### Screening crystals that contain zirconium for a target maximum zone-centre phonon frequency without LO shift

Using GPAW 26.7.0 with PBE, we calculate the maximum zone-centre phonon frequency without LO shift of 13 crystals that contain zirconium, one at a time, until one reaches 944.57 cm⁻¹ within 30.00 cm⁻¹. The table below lists the mean nearest-neighbour distance for every candidate, taken from earlier calculations.

| candidate | mean nearest-neighbour distance (Å) |
|---|---|
| ZrPbSeO2 (P4/mmm) | 2.39 |
| ZrOs (CsCl type) | 2.84 |
| ZrN (NiAs type) | 2.29 |
| ZrSi (rock salt) | 2.70 |
| ZrAlB4 (Pmmm) | 1.99 |
| ZrTiGe2O6 (I4mm) | 1.96 |
| ZrAlC2 (P4/mmm) | 2.23 |
| ZrRu (CsCl type) | 2.83 |
| ZrZn3 (Cu3Au type) | 2.87 |
| ZrSnO4 (P-4m2) | 2.05 |
| Ba2ZrSnO6 (P4/mmm) | 2.26 |
| ZrO2 (fluorite) | 2.21 |
| ZrSi (Cmmm) | 2.74 |

Since earlier results for crystals that contain zirconium mostly pair a larger mean nearest-neighbour distance with a lower maximum zone-centre phonon frequency without LO shift, we choose candidates accordingly.

1. The first candidate is ZrSi (rock salt), with a maximum zone-centre phonon frequency without LO shift of 348.23 cm⁻¹.
2. Since the value falls short, we try ZrAlB4, whose mean nearest-neighbour distance is smaller at 1.99 Å. It gives 932.16 cm⁻¹.

This crystal is the one we were looking for, and the search ends here after two runs.